Using VASP with BEEF-vdW, a series of runs is made to locate the biaxial strain in the (100) plane at which the mean nearest-neighbour distance of AlAgS2 (I-42d) matches 2.3497 Å to within 0.0009 Å. The set of permitted settings is limited to -2, -1, 0, +1 and +2 %, and any run must use one of these.

At 0 %, the starting point, the result is 2.3600 Å. It is known that stretching a crystal usually moves its atoms apart. With the present value too high, the search therefore moves to -1 %, which returns 2.3545 Å. On a linear estimate from the two most recent runs, the target lies near -1.9 %. A run at -2 %, the nearest available setting, gives 2.3493 Å. That lies within tolerance of the target of 2.3497 Å, and the search stops after three runs.

All runs discussed in this section are collected in the table below, in chronological order.

| strain (%) | mean nearest-neighbour distance (Å) |
|---|---|
| 0 | 2.3600 |
| -1 | 2.3545 |
| -2 | 2.3493 |